# The biaxial strain in the (111) plane at which InTe (rock salt) attains a given volume per atom

Calculations with PBEsol in the unnamed code serve to find the biaxial strain in the (111) plane at which the volume per atom of InTe (rock salt) equals 28.68 Å³ within 0.04 Å³. Calculations are available only at -3, -2, -1 and 0 %.

Starting at 0 %, the result is 29.20 Å³. The value so far is too high. Since stretching a crystal usually gives it more volume, the next setting is −2 %, which gives 28.67 Å³. This falls within the tolerance, which concludes the search. Interpolation between the runs puts exactly 28.68 Å³ at about −1.96 %.